## The mean nearest-neighbour distance of Co3Ni2Si10 (C2/m) and the strain along [100] under uniaxial stress needed to reach a given value

For Co3Ni2Si10 (C2/m), we look for the strain along [100] under uniaxial stress that brings the mean nearest-neighbour distance to 2.3010 Å, allowing a deviation of 0.0007 Å, and we do so by running PET-OMat-S calculations in UPET. The calculations, however, can be carried out only at -3, -2, -1 and 0 %, so any answer has to come from among these settings.

The first run, at 0 %, gives 2.3096 Å.

We know that stretching a crystal usually moves its atoms apart. With the current value too high, this points us toward -2 %, and the run there gives 2.3013 Å.

This meets the target of 2.3010 Å within the tolerance, which brings the search to an end.